Goal: the thickness of a film with (100) faces at which the electron affinity of GeO2 (rutile) reaches 6.741 eV, within 0.020 eV. Calculations with PBE+D3(BJ) in CP2K answer this. The available settings are limited to 4.4, 6.6, 8.8 and 11 Å.

Starting at 6.6 Å gives 6.589 eV. This falls short of the target. To learn the direction, we run at 8.8 Å and get 6.734 eV. The run at 8.8 Å gives 6.734 eV, which meets the target. The search ends after two runs.